The task is to determine at which strain along [0001] under uniaxial stress the transverse strain of CdHgSeS (P3m1) comes to −0.53 % within 0.05 %. Each run is a PBEsol calculation in Quantum ESPRESSO. Only the settings -1.6, -0.8, +0.8 and +1.6 % are open to calculation, so the search proceeds over this list alone.

A first calculation at +0.8 % yields −0.26 %. At this stage the value is too high. It is known that a crystal that is stretched in one direction usually shrinks across it, and so the setting +1.6 % should bring the value closer to the target. The run gives −0.51 %. That is close enough to −0.53 % to meet the tolerance, and the search is therefore finished.